**Electron affinity of films that contain iodine: search for a set value**

Task: among 9 films that contain iodine, find one with an electron affinity of 2.341 eV (tolerance 0.090 eV). Method: PBEsol, in VASP, one candidate per run. Earlier calculations give the following values of band gap for the candidates.

\begin{tabular}{lrrr}
\hline
candidate & crystal structure & film & band gap (eV) \\
\hline
Ca2IN(11-20) & R-3m & 3.8 Å & 1.438 \\
BaI2(001) & Pnma & 21.1 Å & 3.222 \\
KNaI2(11-20) & R-3m & 4.7 Å & 3.684 \\
KI(001) & rock salt & 7.0 Å & 4.059 \\
Li3Ag2I5(001) & – & 15 Å, Ag at the surface & 0.858 \\
CuAgI2(11-20) & P3m1 & 8.6 Å & 1.559 \\
Zn2AsI(11-20) & P3m1 & 8.3 Å & 1.575 \\
AgBiPI(11-20) & R3m & 8.1 Å & 0.719 \\
CsRbSiI5Br(010) & Imm2 & 15.9 Å & 0.312 \\
\hline
\end{tabular}

Trend for films that contain iodine from earlier results: larger band gap, mostly smaller electron affinity. The candidates are chosen accordingly.

Run 1, Zn2AsI(11-20): 3.624 eV.

Too high, so a crystal with a larger band gap is next: BaI2(001), with band gap 3.222 eV. It gives 2.350 eV.

This crystal is the one sought, and the search ends.